### GaN (wurtzite): reaching a target phonon-limited electron mobility at 300 K in the strained plane by varying the biaxial strain in the (0001) plane

For GaN (wurtzite), the task is to find the biaxial strain in the (0001) plane at which the phonon-limited electron mobility at 300 K in the strained plane comes to 1571.8 cm²/(V s), give or take 7.0 cm²/(V s). The runs were done with PBEsol in Quantum ESPRESSO 7.5. Mobilities combine HSE06 bands (VASP) with GGA electron–phonon couplings (Quantum ESPRESSO). One thing to be aware of is that the setting cannot be varied freely. Runs are possible at -2.25, -1.5, -0.75 and 0 % and at no other values.

At -2.25 %, the starting point, the result is 1512.8 cm²/(V s).

Starting at an extreme setting has a useful consequence here: the value was too low, so every remaining candidate lies on the same side. The next run used -1.5 % and returned 1571.7 cm²/(V s).

This result is within the tolerance, which ends the search.